Among 14 crystals that contain gallium, the aim is one with a mean nearest-neighbour distance of 2.6121 Å, within 0.0300 Å. Candidates are calculated one after another with PET-MAD-S 1.6 in UPET. The table gives the known mean atomic mass of each candidate.

| candidate | structure | mean atomic mass (u) |
|---|---|---|
| Ga6AsN5 | P31m | 46.9 |
| Li2Ga4PtRh | R-3m | 73.8 |
| Y3Ga9Pt2 | Immm | 91.7 |
| Al3GaP2N6 | P3m1 | 24.7 |
| AlGa2N3 | P-3m1 | 34.7 |
| Ga2CdTe4 | I-4 | 108.9 |
| AlGaSbP | Cm | 62.4 |
| BaLiGaF6 | P-31c | 36.4 |
| AlGaB2As4 | P-42m | 52.3 |
| GaIr | R-3m | 131.0 |
| GaIn4Sb5 | Cm | 113.8 |
| GaAlN2 | R-3m | 31.2 |
| Ga7P3N4 | R3m | 45.5 |
| Ga5AsP2N2 | Cm | 51.3 |

Among crystals that contain gallium, a higher mean atomic mass has mostly gone with a larger mean nearest-neighbour distance in earlier results. That guided the choice here.

First candidate: GaAlN2, giving 2.0474 Å. That is too low, so the next candidate has a higher mean atomic mass: Y3Ga9Pt2, at 91.7 u. It gives 2.6875 Å. A straight line through the last two results puts the target at a mean atomic mass of about 84.6 u. Of those left, Li2Ga4PtRh comes nearest (73.8 u), and it gives 2.6012 Å. So this crystal is the one that was wanted, and no further candidates need to be checked.